This section determines, by PBEsol calculations in the unnamed code, the share of Si replaced by Al that brings the distance to the site's neighbours of Si7Ge (Cm) to 2.4255 Å with a tolerance of 0.0010 Å. The available runs are restricted to 0, 1.59, 2.38 and 3.57 %.

The search begins at 2.38 %, where the value is 2.4277 Å.

That is too high, but which way to go is not yet known from one run. A trial at 1.59 % gives 2.4248 Å. This is within tolerance of the target, so the search ends here.